# Which of the crystals of space group P4mm has the required minimum direct gap

This search goes through 10 crystals of space group P4mm one at a time, calculating the minimum direct gap with r2SCAN+rVV10 in VASP, until one reaches 2.6 eV within 0.1 eV.

The volume per atom of each candidate is already known from earlier calculations:

\begin{tabular}{lr}
\hline
candidate & volume per atom (Å³) \\
\hline
MgCdSn2O4 & 14.9 \\
Bi2BrClO2 & 19.7 \\
GePbO2 & 15.8 \\
ZnCdPb2O4 & 15.9 \\
MgCdGe2O4 & 13.2 \\
GeSnS2 & 23.3 \\
MgSnS2 & 24.6 \\
MgGeO3 & 11.2 \\
SnPbO2 & 18.2 \\
BaTiO3 & 12.8 \\
\hline
\end{tabular}

Among earlier results for crystals of space group P4mm, those with a larger volume per atom mostly have a smaller minimum direct gap, which guides the choice here.

First up is MgSnS2: its minimum direct gap comes out at 1.5 eV. The result is below the target, so we moved to SnPbO2, whose volume per atom is smaller at 18.2 Å³. It gives 2.0 eV. Since the value falls short, we chose MgCdSn2O4, with a smaller volume per atom of 14.9 Å³, and obtained 1.5 eV. The result for MgCdSn2O4 moved away from the target, against the rule of thumb, so the volume per atom is not all that counts. The search continues. Since the value falls short, we chose MgGeO3, with a smaller volume per atom of 11.2 Å³, and obtained 3.2 eV. Linearly, the target should lie at a volume per atom of about 12.5 Å³. The nearest remaining crystal is BaTiO3 (12.8 Å³), which gives 2.6 eV. That identifies the crystal sought, and no further candidates are needed.